Our aim is to find the pressure at which Si7Ge3 (Imm2) has a band gap of 0.252 eV, within 0.006 eV. To this end we carry out a series of PBEsol calculations in GPAW. The only settings at which we can run the calculation are 0, 2, 4 and 6 GPa.

The first run, at 0 GPa, gives 0.325 eV. The first run was made at one end of the range of settings, and its value came out too high. Only settings on one side of it are left to try, so we turn next to 2 GPa, which gives 0.287 eV. A straight line through the last two runs reaches the target at about 3.8 GPa. The nearest available setting is 4 GPa, which gives 0.250 eV. This meets the target of 0.252 eV within the tolerance, which brings the search to an end.